The question is what pressure brings the minimum direct gap of Ga4Sb3As (Cm) to 0.474 eV, give or take 0.008 eV. It is settled by HSEsol calculations in VASP. The structures used here were relaxed in advance at the r2SCAN level. No setting other than 0, 0.5, 1, 1.5 and 2 GPa can be run.

At 2 GPa, the first calculation gives 0.545 eV.

The first run used the setting at one end of the range, and its value was too high. Only settings on one side remain, so 1 GPa is next. It gives 0.470 eV.

This is close enough, and the search ends.

An interpolation between the runs gives about 1.053 GPa for exactly 0.474 eV.